At what biaxial strain in the (110) plane does the strain normal to the plane of GaCuSe2 (I-42d) reach −0.41 %, within 0.10 %? We answer this with calculations using HSE06 in VASP. Only the following settings are available for runs: -1.6, -0.8, +0.8 and +1.6 %.

A first calculation at −1.6 % yields 1.30 %.

At this stage the value is too high. Physics helps with the next step: a crystal that is stretched in a plane usually gets thinner across it. We therefore choose +0.8 %, which gives −0.47 %. That is within the tolerance, and the search is complete.